The goal is a mean nearest-neighbour distance of 2.960 Å for Ba2MgInGe2 (Pmm2), within 0.001 Å. The setting varied is the share of Ge replaced by Si. Calculations use PBEsol in the unnamed plane-wave code. Only the settings 0, 25, 50, 75 and 100 % are available for runs.

The first run is at 100 %. It gives 2.941 Å. With 75 %, the second run gives 2.942 Å. It is chosen because the first run, made at the end of the range, gave a value that is too low. Only one side of the range was left to search. The direction was right, but the step was too small. A run at 50 %, further along, follows. The result is 2.944 Å. The last step fell short. The search continues past it, at 25 %. The calculation gives 2.951 Å. The last step went in the right direction but not far enough. The next run goes further, to 0 %. It gives 2.960 Å. This meets the tolerance. The workflow ends the search.